### Finding the pressure at which SnS2 (CdI2 type) reaches a target minimum direct gap

For SnS2 (CdI2 type), the aim is to find the pressure at which the minimum direct gap comes to 1.36 eV, within 0.01 eV, using LDA (VWN) calculations in FLEUR MaX-R8.1. All calculations start from structures relaxed earlier with PBE+D3(BJ). Within this work, runs are possible at 0, 0.5, 1 and 1.5 GPa and at no other settings.

A first run is made at 0 GPa and gives 1.44 eV.

A value that is too high at an end of the range leaves just one direction to go. So the search moves to 1 GPa. This run gives 1.36 eV. This is within the tolerance, so the search ends here.